## Setting the band gap of BaSrHfSnO6 (Pmmm) by adjustment of strain along [010] under uniaxial stress

For BaSrHfSnO6 (Pmmm), the strain along [010] under uniaxial stress is varied until the calculated band gap equals 4.32 eV within 0.01 eV. All runs use r2SCAN+SOC in the unnamed plane-wave code. Calculations are available only at the following settings: -1.6, -0.8, 0, +0.8 and +1.6 %.

A first calculation at 0 % yields 4.27 eV. Since the result falls short of the target and the direction is not yet known, a further run is made at −1.6 %, giving 4.36 eV.

A linear estimate from the last two runs places the target near −0.89 %. The run is therefore made at −0.8 %, the closest available setting, and gives 4.32 eV. This satisfies the tolerance, and the search is concluded.